At which strain along [010] under uniaxial stress does the volume per atom of CuAg2Sn (Pmm2) reach 16.767 Å³, within 0.006 Å³? I answer this with PBEsol calculations in VASP. Keep in mind that the calculations cover just -1, 0, +1 and +2 %. Values in between were not computed.

Starting at 0 %, I obtain 16.815 Å³.

The value so far is too high. Since stretching a crystal usually gives it more volume, I know which side to search on, and I try −1 % next. It gives 16.765 Å³.

Close enough: the search finishes here, after two runs in total.